# Selecting from films that contain fluorine by ionisation energy

The task was to identify, among 11 films that contain fluorine, a crystal with an ionisation energy of 10.13 eV ± 0.20 eV. I calculated candidates one by one using r2SCAN in VASP.

The table below gives the mean nearest-neighbour distance of each candidate, taken from earlier calculations.

| candidate | crystal structure | film | mean nearest-neighbour distance (Å) |
|---|---|---|---|
| Rb2NaCoF6(110) | Fm-3m | 6.1 Å | 2.1139 |
| RbNaF2(110) | P4/mmm | 5.3 Å | 2.4108 |
| CaF2(010) | Pmc2_1 | 4.2 Å | 2.1930 |
| ScOF(010) | P2_1/c | 10.2 Å | 2.0301 |
| NaBF4(001) | Cmcm | 13.7 Å | 1.5483 |
| BeF2(0001) | P3_121 | 7.0 Å | 1.4877 |
| SrZnAsF(100) | P4/nmm | 4.1 Å | 2.4152 |
| Na2CuF4(010) | P2_1/c | 13.8 Å | 2.0038 |
| ZnF2(001) | rutile | 6.3 Å | 1.9245 |
| MgF2(001) | rutile | 6.0 Å | 1.8909 |
| LaSeF(11-20) | P6_3/mmc | 6.3 Å | 2.5085 |

To choose among the candidates, I rely on earlier results for films that contain fluorine, which show that those with a larger mean nearest-neighbour distance mostly have a lower ionisation energy.

Starting candidate: NaBF4(001), result 9.77 eV. To bring the value up, I picked BeF2(0001), with a smaller mean nearest-neighbour distance (1.4877 Å), and got 10.19 eV. With this result inside the tolerance, I have found the crystal, after two runs.